**The biaxial strain in the (001) plane at which LiSiBO4 (I-4) reaches the wanted volume per atom**

For LiSiBO4 (I-4), we want a volume per atom of 9.401 Å³ (within 0.010 Å³) and ask which biaxial strain in the (001) plane gives it. Calculations with PBEsol in VASP were used to find out. Only the settings -0.8, 0, +0.8 and +1.6 % were possible for the runs.

The run at 0 % comes out at 9.484 Å³.

Our current value is too high. From physics we expect that stretching a crystal usually gives it more volume. Following that, we chose -0.8 %, and it gave 9.399 Å³. That lies within the tolerance of the target, so no more runs are needed.